Target band gap 2.555 eV, tolerance 0.090 eV, among 12 crystals that contain sulfur. Calculations one candidate at a time, HSE06@PBE in GPAW. The crystal structures were relaxed beforehand with PBE. Candidates with their known mean atomic mass:

```
candidate             mean atomic mass (u)
Na2CdAu4S4 (Ibam)                    97.68
Cd8Te6SeS (Pmm2)                    110.99
Mg2SnS4 (Pnma)                       42.22
LaAgSO (P3m1)                        73.71
GePb2SeS2 (P3m1)                    105.02
Ge4SnTe4S (Cm)                       95.17
Zn3CdTeSeS2 (Pmm2)                   72.41
Zn4CdTe4S (Imm2)                     91.64
LaLuTl2S4 (C2/m)                    106.36
Ca4Se3SO12 (Pm)                      31.06
BaS2 (Cmmm)                          67.15
Zn6Cd2Te2SeS5 (Cmm2)                 69.47
```

The choice of candidate relies on earlier results for crystals that contain sulfur, in which a higher mean atomic mass mostly came with a smaller band gap. First candidate: GePb2SeS2, with a band gap of 0.818 eV. Since the value is below the target, BaS2 follows, with its lower mean atomic mass of 67.15 u. It gives 2.176 eV. Being below the target, this result points to a crystal with a lower mean atomic mass. Mg2SnS4, whose mean atomic mass is 42.22 u, gives 3.100 eV. Search ended without a match after three runs. From the results so far and the search rule, the wanted crystal should have a mean atomic mass between 42.22 u and 67.15 u, but no untried candidate falls in that range. Closest result: BaS2, at 2.176 eV.